Matching a wanted density within crystals that contain phosphorus

Which of 10 crystals that contain phosphorus has a density of 4.8 g/cm³, within 0.1 g/cm³? The density is calculated with PBE+D3 in CP2K, one candidate at a time.

For all candidates, the mean atomic mass is known in advance. It is given below.

```
candidate     structure  mean atomic mass (u)
AlGa6InAs6P2         Cm                 66.98
GaInP2           Pmc2_1                 61.62
ZnSiAsP            P3m1                 49.84
GaIn4Sb3P2           Cm                 95.62
BaNa3Sr2P3         Amm2                 52.72
AlInP2             P3m1                 50.94
SrPbPI             Pmm2                113.17
In8AsP7              R3                 75.64
AlIn2AsP2            Cm                 65.58
AlBP2            Pmn2_1                 24.93
```

The choice follows a trend seen in earlier results for crystals that contain phosphorus. Those with a higher mean atomic mass mostly have a higher density.

The first candidate is ZnSiAsP. Its density comes out at 4.0 g/cm³. This is too low. So a crystal with a higher mean atomic mass is next: In8AsP7, with a mean atomic mass of 75.64 u. It gives 5.2 g/cm³. The last two results suggest, on a straight line, a mean atomic mass of about 67.04 u. So AlGa6InAs6P2 comes next, with 66.98 u. It gives 4.8 g/cm³. This meets the target of 4.8 g/cm³, so the search ends here.